Let us ask at what pressure the lattice parameter a of AlGa (P4/mmm) equals 2.90 Å, allowing a tolerance of 0.01 Å. The answer comes from calculations with PBE, made in GPAW. For this question the available settings are 0, 2, 4, 6 and 8 GPa, and the answer must be drawn from among them.

Starting at 0 GPa, we find 2.98 Å.

It helps here to recall that pressure usually shortens the lattice parameters. The value obtained so far is too high, so the next run uses 4 GPa, on the side this indicates, and yields 2.92 Å.

A straight line through the last two runs reaches the target at about 5.3 GPa. The nearest setting available is 6 GPa, which gives 2.90 Å.

With this result inside the tolerance, the search is complete. It took three runs.

Taken together, the runs just described form the sequence shown in the table below.

| pressure (GPa) | a (Å) |
|---|---|
| 0 | 2.98 |
| 4 | 2.92 |
| 6 | 2.90 |